## Screening crystals that contain beryllium for a target effective hole mass

The aim is to find, among 9 crystals that contain beryllium, a crystal whose effective hole mass is within 0.01 mₑ of 0.40 mₑ. Each candidate is calculated in turn with PBEsol in the unnamed plane-wave code.

Earlier calculations give the following values of minimum direct gap for the candidates.

| candidate | minimum direct gap (eV) |
|---|---|
| ZnBe2CdTe3Se (Cm) | 1.57 |
| Be4CdTe5 (I-4m2) | 1.64 |
| ZnBeTe2 (Pmc2_1) | 1.86 |
| BeCu2SiSeS3 (Cm) | 1.28 |
| BeCd4Te4Se (R3m) | 0.54 |
| Li2BeSnS4 (I-4) | 2.49 |
| BeAg2SnS4 (I-4) | 0.85 |
| ZnBeS2 (I-42d) | 2.97 |
| Zn3Be2SeS4 (R3m) | 2.06 |

Among crystals that contain beryllium, a larger minimum direct gap has mostly gone with a larger effective hole mass in earlier results. The choice is guided by this. The search begins with ZnBe2CdTe3Se, with an effective hole mass of 0.25 mₑ. Too low. The next candidate has a larger minimum direct gap: Li2BeSnS4, at 2.49 eV, gives 0.64 mₑ. Linearly, the last two results point to a minimum direct gap of about 1.92 eV. Among the remaining candidates, ZnBeTe2 (1.86 eV) is closest. It gives 0.32 mₑ. A linear estimate from the last two results places the target at a minimum direct gap of about 2.02 eV. The closest remaining candidate is Zn3Be2SeS4, at 2.06 eV, which gives 0.41 mₑ. The search therefore ends here, with this crystal as the one sought.